We look for the biaxial strain in the (001) plane that brings the density of TiTaCo2Rh2Ru2 (Pmmm) to 12.107 g/cm³, to within 0.030 g/cm³, calculating with PBEsol in VASP 6.6.1. The settings available for the runs were -2.4, -1.2, 0, +1.2 and +2.4 %, and no others.

We start at 0 %, which gives 11.913 g/cm³. The value so far is too low. Since stretching a crystal usually lowers its density, the next setting should lie on the side that corrects this, so we try −1.2 %, which gives 12.046 g/cm³. The direction was right, the step too small. At −2.4 %, further on, the result is 12.177 g/cm³. Between the neighbouring settings −2.4 % and −1.2 %, the result passes from one side of 12.107 g/cm³ to the other, yet neither value is within the tolerance. We therefore keep −1.2 %, which gives 12.046 g/cm³. A straight line through the two results suggests that the target would be met at about −1.8 %.